Using SevenNet with SevenNet-0, I determine at which pressure the mean nearest-neighbour distance of NaLaTi2O6 (Fm-3m) is 2.0899 Å, to within 0.0010 Å. The protocol allows runs at 0, 1.5, 3 and 6 GPa and at no other settings.

My first calculation is at 0 GPa, with a result of 2.1127 Å. So far the value is too high. It is known that pressure usually brings the atoms closer together. I therefore choose 1.5 GPa as the next setting and obtain 2.1068 Å. Drawing a straight line through the last two runs puts the target at roughly 5.8 GPa. I take 6 GPa, the nearest available, and get 2.0904 Å. This is within the tolerance, so I stop here.